Controlling the density of HfSn3S8 (R-3m) by biaxial strain in the (0001) plane

The question is at which biaxial strain in the (0001) plane the density of HfSn3S8 (R-3m) reaches 4.72 g/cm³, within 0.01 g/cm³. Calculations with PET-OMAD-S in UPET answer it. Calculations are available only at 0, +0.5, +1 and +1.5 %, so the answer must be chosen from these settings.

The first run, at 0 %, gives 4.79 g/cm³.

Because stretching a crystal usually lowers its density, a value that is too high calls for a move to +1 %. That setting gives 4.71 g/cm³.

This meets the target of 4.72 g/cm³ within the tolerance, and no further runs are needed.